## Screening crystals of space group P6_222 for a specified density

Of 14 crystals of space group P6_222, which reaches a density of 2.49 g/cm³, within 0.30 g/cm³? Calculations with PBE in VASP answer this, one candidate at a time.

Known mean atomic mass of the candidates:

| candidate | mean atomic mass (u) |
|---|---|
| B2Br | 33.8 |
| Te | 127.6 |
| Al | 27.0 |
| NbSi2 | 49.7 |
| GaP | 50.3 |
| VSi2 | 35.7 |
| WSi2 | 80.0 |
| TaSi2 | 79.0 |
| MgO | 20.2 |
| B | 10.8 |
| MgGeC2 | 30.2 |
| SiC | 20.0 |
| SiO2 | 20.0 |
| InAs | 94.9 |

Earlier results for crystals of space group P6_222 show that a higher mean atomic mass mostly goes with a higher density. This guides the choice of candidates. For SiC, the first candidate, the density is 3.44 g/cm³. Too high. Next is a crystal with a lower mean atomic mass: B, at 10.8 u. It gives 2.69 g/cm³. This is within the tolerance, and the search stops at this crystal after two runs.